Worked exercise: from a list of 13 crystals of four elements, identify one with an effective electron mass of 0.128 mₑ, give or take 0.030 mₑ. The calculations use LAK in VASP and are done one by one. All geometries were taken from earlier relaxations with PBEsol.

For each candidate the band gap has been calculated before, and the values are listed in the table.

```
candidate           band gap (eV)
Ca2TiSnO6 (P4/mmm)            2.5
CsPH2O4 (P2_1/m)              5.8
GaIn4As3P2 (Imm2)             1.0
Na2Zn2CS (P4mm)               1.5
NbPb2BiO6 (Pmm2)              1.8
ZrHfGe2O8 (P-4m2)             3.9
AlGa2In3As6 (P1)              1.2
AlIn6As2P5 (R3m)              1.4
Sr2TiPbO6 (P4mm)              1.4
Al2GeSnO6 (R3)                1.9
TiSnPb2O6 (P4mm)              2.2
La2ScAlO6 (P4/mmm)            3.5
YAl2InN4 (R3m)                1.9
```

Earlier results for crystals of four elements show that those with a larger band gap mostly have a larger effective electron mass. We use this to guide the choice.

Starting with Na2Zn2CS, the calculation gives 0.199 mₑ. That is too high, so we turn to a crystal with a smaller band gap: AlGa2In3As6, whose band gap is 1.2 eV. It gives 0.072 mₑ. To bring the value up, we move to AlIn6As2P5, whose band gap of 1.4 eV is larger. Its result is 0.114 mₑ. The answer is AlIn6As2P5, which gives 0.114 mₑ. This took three runs.